We seek, among 9 crystals of space group R-3m that contain palladium, a crystal with a bulk modulus of 156.28 GPa to within 4.00 GPa. Each candidate is calculated in turn with EAM, using LAMMPS 22 Jul 2025.

Previous calculations have already established the mean nearest-neighbour distance of the candidates, and these values are listed here.

| candidate | mean nearest-neighbour distance (Å) |
|---|---|
| Pd5Pt3 | 2.74 |
| FePd4 | 2.67 |
| PdPt4 | 2.76 |
| Fe3Pd2 | 2.60 |
| Co2Ni2Pd | 2.51 |
| FeCo2Pd4 | 2.64 |
| Zr2FePd3 | 2.75 |
| Ni2PdPt | 2.60 |
| Ni3Pd | 2.51 |

Previous calculations on crystals of space group R-3m that contain palladium indicate that the bulk modulus is mostly higher where the mean nearest-neighbour distance is larger. This relation, limited to crystals of space group R-3m that contain palladium, is used to choose the next candidate.

A first calculation, for Zr2FePd3, gives 201.77 GPa. Since the result exceeds the target, we turn to a smaller mean nearest-neighbour distance and take FeCo2Pd4, with 2.64 Å, which gives 188.02 GPa. As the last result is too high, we move to Fe3Pd2, whose mean nearest-neighbour distance is smaller at 2.60 Å, and obtain 154.89 GPa. The value lies within the tolerance, so this is the crystal the search was meant to find.